### Finding the pressure that gives HfNbN2 (P-6m2) a target Fermi velocity

At which pressure does the Fermi velocity of HfNbN2 (P-6m2) come to 4.95 ×10⁵ m/s, within 0.01 ×10⁵ m/s? To answer this, PBEsol calculations are run in VASP at several settings. The set of settings for which runs can be carried out is fixed to 0, 5, 10 and 15 GPa.

At 5 GPa, the first calculation gives 4.80 ×10⁵ m/s.

The value is too low. Since one run alone does not tell which direction raises it, a second run follows at 15 GPa, giving 4.95 ×10⁵ m/s. At 15 GPa the value is 4.95 ×10⁵ m/s, which is within the tolerance. The search is complete after two runs.